Data on In4As3P (R3m): lattice parameter c versus pressure

Calculations with GFN1-xTB in tblite were used to determine at which pressure the lattice parameter c of In4As3P (R3m) comes to 41.4839 Å, within 0.0400 Å. Runs are available at 0, 1, 2 and 4 GPa and at no other settings, which means the setting in question can only be one of these.

At 0 GPa, the first value obtained is 41.9405 Å. It is known that pressure usually shortens the lattice parameters. With the current value too high, this pointed the search toward 1 GPa, and the run there gave 41.7065 Å. Drawing a straight line through the two most recent points puts the target at roughly 2.0 GPa, and the run at 2 GPa, the nearest available setting, yields 41.4983 Å. This lies within the tolerance, so the search ends here after three runs.